Calculations with r2SCAN, run in VASP 6.6.1, are used to find the share of Y replaced by Lu that gives YCd (CsCl type) a volume per atom of 26.08 Å³ within 0.09 Å³. Runs can be carried out at the following settings only: 0, 33.3, 66.7 and 100 %.

Starting at 33.3 %, the result is 25.51 Å³.

As the value is below the target and one run cannot show the direction, the next run is at 100 %. The result is 24.30 Å³.

From a straight line through the last two points, about 2 % is expected to meet the target. The nearest setting is 0 %, and it gives 26.12 Å³.

This agrees with the target of 26.08 Å³ within the tolerance. The search stops.